The question was which biaxial strain in the (10-10) plane brings the band gap of Ba2PCl (R-3m) to 1.136 eV, give or take 0.003 eV. I answered it with PBE runs in FLEUR MaX-R8.1. I didn't relax the structures with the method used here. They had been relaxed with PBEsol beforehand. We can only run it at -1.5, 0, +1.5 and +3 %.

At 0 %, the result was 1.126 eV. That was below the target, and one run can't show the direction. A second run at +3 % gave 1.144 eV. A straight line through the two latest results hits the target near +1.7 %. The nearest setting is +1.5 %, and there the result was 1.137 eV. This lies within the tolerance of the target. The search took three runs.

This table sums up the runs above, in order.

| strain (%) | band gap (eV) |
|---|---|
| 0 | 1.126 |
| 3 | 1.144 |
| 1.5 | 1.137 |